Finding the biaxial strain in the (0001) plane at which Al2Se3 (R3) reaches a target mean nearest-neighbour distance

Here the biaxial strain in the (0001) plane is varied until the mean nearest-neighbour distance of Al2Se3 (R3) comes to 2.3655 Å, allowing 0.0004 Å either way. Each run is a SevenNet-0 calculation in SevenNet. Of all the settings one might want, only 0, +0.75, +1.5 and +2.25 % can actually be computed.

The first calculation is at +1.5 % and yields 2.3711 Å.
So far the result is too high, and because stretching a crystal usually moves its atoms apart, the search moves to 0 %. That run gives 2.3657 Å.
That falls within the tolerance around the target, which ends the search.